**Choosing the pressure for a target minimum direct gap in HfCd4SnO8 (P2/m)**

For HfCd4SnO8 (P2/m), we search for the pressure that gives a minimum direct gap of 1.168 eV, with a tolerance of 0.008 eV. The calculations use TPSS in VASP 6.6.1. The crystal structures had been relaxed with r2SCAN before these calculations. Runs can only be done at the following settings: 0, 2.5, 5 and 7.5 GPa.

The first setting is 0 GPa, which gives 1.064 eV. The first run, at the outermost setting, gave a value that is too low. With that, the search can only move in one direction. Next comes 5 GPa, with a result of 1.172 eV. That falls within the tolerance, so the search is finished.